Our question is at what pressure the lattice parameter a of NbO2 (I4_1/a) reaches 13.6436 Å, allowing a tolerance of 0.0070 Å. To answer it, we run calculations with PET-MAD-S 1.6 in UPET. Only 0, 1.5, 3 and 6 GPa are available as settings for the runs, and any answer must be chosen from among them.

The first run is made at 0 GPa and gives a value of 13.7109 Å. Because the current value is too high, we need to push it the other way. Here a basic physical fact helps: pressure usually shortens the lattice parameters. Following it, we choose 1.5 GPa and obtain 13.6750 Å.

Using a straight line through the last two points, we estimate that the target lies at about 2.8 GPa. The run at 3 GPa, the nearest available setting, yields 13.6410 Å. The result lies within the tolerance, which means the search is finished. Reaching 13.6436 Å took three runs.